## Crystals that contain yttrium: search for a given formation energy

We searched 12 crystals that contain yttrium for one with a formation energy of -0.607 eV/atom (within 0.100 eV/atom). Candidates were calculated one after another with r2SCAN in GPAW. The mean nearest-neighbour distance of each candidate was already known from earlier calculations and is listed below.

| candidate | structure | mean nearest-neighbour distance (Å) |
|---|---|---|
| YIn3 | Cu3Au type | 3.256 |
| NaYS2 | R-3m | 2.789 |
| LuYZnOs | F-43m | 2.960 |
| Y6AlGaC2 | Fm-3m | 2.635 |
| YSe | rock salt | 2.877 |
| Y2GaInS6 | P-6m2 | 2.532 |
| YScAl2N4 | P4mm | 1.987 |
| Y6ScInN8 | P2/m | 2.387 |
| Y4P2Te3 | P-6m2 | 2.975 |
| YVO4 | I4_1/amd | 1.805 |
| YBi3Cl12 | Im-3m | 2.664 |
| YF3 | Fm-3m | 2.389 |

The choice followed earlier results for crystals that contain yttrium, in which a larger mean nearest-neighbour distance was mostly accompanied by a higher formation energy.

A first calculation for YBi3Cl12 gave -1.427 eV/atom. This was too low, so a crystal with a larger mean nearest-neighbour distance came next: Y4P2Te3, whose mean nearest-neighbour distance is 2.975 Å. It gave -1.096 eV/atom. The value was below the target. We moved to a larger mean nearest-neighbour distance and took YIn3 (3.256 Å), which gave -0.554 eV/atom. This was the crystal we were looking for, so the search ended after three runs.